## Finding the pressure that gives Mo4Te4Se3S (Cm) a chosen band gap

This page records a search for the pressure at which the band gap of Mo4Te4Se3S (Cm) comes to 0.374 eV, with a tolerance of 0.020 eV. All runs use LDA in GPAW with local orbitals. Before these calculations, all structures had been relaxed using r2SCAN+rVV10. The set of possible runs is fixed: 0, 2, 4 and 6 GPa.

At 0 GPa, the first value obtained is 0.512 eV.

The first setting tried sits at the edge of the range, and the result was too high. Only settings on one side are left to try. 4 GPa comes next and yields 0.281 eV.

A linear estimate from the last two runs gives about 2.4 GPa. The nearest setting we can use is 2 GPa, and it yields 0.378 eV.

That is close enough to the target of 0.374 eV, and the search stops after three runs.

For reference, all runs are set out here in chronological order.

| pressure (GPa) | band gap (eV) |
|---|---|
| 0 | 0.512 |
| 4 | 0.281 |
| 2 | 0.378 |